## Selecting from crystals of three elements by effective hole mass

This search covers 12 crystals of three elements. We seek an effective hole mass of 0.317 mₑ within 0.050 mₑ. Each candidate is calculated in turn with PBEsol in GPAW. The table lists the minimum direct gap of each candidate, taken from earlier calculations.

| candidate | minimum direct gap (eV) |
|---|---|
| MgPbS2 (P3m1) | 1.55 |
| TiSi2N4 (R3m) | 1.59 |
| KSnF3 (cubic perovskite) | 1.43 |
| Al3InO6 (R3) | 3.73 |
| ZnCd2Se3 (I-4m2) | 0.63 |
| Si7SnC8 (Pm) | 1.53 |
| VAlO4 (I4_1/a) | 1.99 |
| Al2AsP (Cc) | 1.33 |
| NaAgBr2 (P3m1) | 1.55 |
| TiZnO3 (Imma) | 1.94 |
| Si3SnO8 (Immm) | 3.55 |
| ScAlO3 (R3c) | 4.85 |

For crystals of three elements, minimum direct gap and effective hole mass mostly rise together in earlier results. A larger minimum direct gap therefore suggests a larger effective hole mass.

For MgPbS2, the first candidate, the effective hole mass is 0.628 mₑ.

This is too high, so a crystal with a smaller minimum direct gap is next: ZnCd2Se3, with 0.63 eV. It gives 0.160 mₑ.

A straight line gives about 0.94 eV for the minimum direct gap. Among the remaining crystals, Al2AsP (1.33 eV) is nearest. The result is 0.314 mₑ.

It meets the target within the tolerance. The search ends after three runs.